**Finding a target band gap among crystals that contain zirconium**

Target: a band gap of 2.51 eV, within 0.10 eV. Candidates: 10 crystals that contain zirconium. Method: PBE in VASP 6.6.1, one calculation at a time. We start from known values. Earlier calculations give the following formation energy for the candidates:

| candidate | formation energy (eV/atom) |
|---|---|
| ZrBe5 (R32) | 0.35 |
| ZrWN2O2 (Pc) | −1.70 |
| ZrPbSbN (P3m1) | −0.51 |
| Sr4ZrHfO8 (P2/m) | −3.15 |
| Zr2ZnInPd (Cmmm) | −0.46 |
| KZrAgS3 (Cmcm) | −1.15 |
| Zr2Ag (Cmcm) | 0.01 |
| PbZrO3 (I4/m) | −2.47 |
| Zr2HfTiO8 (C222) | −3.37 |
| Zr2HfGeO8 (Pmm2) | −2.86 |

Among crystals that contain zirconium, earlier results link the two properties. When the formation energy is higher, the band gap is mostly smaller. The choice follows this.

1. First candidate: Zr2ZnInPd, giving 0.00 eV.
2. The last result is too low. So a crystal with a lower formation energy is next: Sr4ZrHfO8, with −3.15 eV/atom. It gives 3.50 eV.
3. By a linear estimate the target lies at a formation energy near −2.39 eV/atom. Among those left, PbZrO3 is closest (−2.47 eV/atom). Its result: 2.46 eV.

The tolerance is met, so this is the crystal we wanted.